# Solving for the thickness of a film with (100) faces at which FeNi (C2/m) reaches a target work function

The question is at which thickness of a film with (100) faces the work function of FeNi (C2/m) reaches 4.701 eV. A tolerance of 0.009 eV is allowed. Calculations with r2SCAN in the unnamed code answer it. The crystal structures were relaxed beforehand with PBE. The available settings are 4.1, 8.3, 12.4 and 16.5 Å. No others can be used.

At 8.3 Å, the first run yields 4.857 eV. Too high. A single run cannot show the direction. The next run is at 12.4 Å. It yields 4.858 eV. The last step went the wrong way. So the next run is at 4.1 Å, on the other side. It gives 4.700 eV. This is close enough. The search is complete after three runs.